### Matching a set volume per atom for Ti4Al3Ga (Pmmm) by varying the share of Ti replaced by Zr

At which share of Ti replaced by Zr does the volume per atom of Ti4Al3Ga (Pmmm) come to 18.076 Å³, within 0.100 Å³? Calculations with PBE, run in VASP, are used to find out. Results can only be obtained for 0, 25, 50, 75 and 100 %.

The first run, at 25 %, gives 16.901 Å³.

As the result is too low and the direction is not yet known, a further run is made at 50 %. This gives 17.753 Å³.

The last step went the right way but not far enough, so the next run is at 100 %. It gives 19.230 Å³.

Since the target falls between the values at 50 % and 100 %, 75 % is tried next. It gives 18.472 Å³.

Neither 50 % nor 75 % gives a result within the tolerance, although the target, 18.076 Å³, lies between them. The closer of the pair is 50 %, at 17.753 Å³. Interpolating linearly between them gives an estimate of about 61 %.

For reference, the runs are summarised here in the sequence in which they were made.

| share replaced (%) | volume per atom (Å³) |
|---|---|
| 25 | 16.901 |
| 50 | 17.753 |
| 100 | 19.230 |
| 75 | 18.472 |